The question is at what share of Pb replaced by Ba the heat capacity at 300 K of PbF2 (fluorite) equals 24.24 J/(K·mol of atoms), give or take 0.02 J/(K·mol of atoms). Each run is a PET-OMAD-S calculation in UPET. Keep in mind that runs are restricted to 0, 25, 75 and 100 %.

The search begins at 100 %, with a result of 24.18 J/(K·mol of atoms). We started at the end of the range, and the result came out too low. That leaves settings on one side only. Next is 75 %, which gives 24.24 J/(K·mol of atoms). This meets the target, and we stop.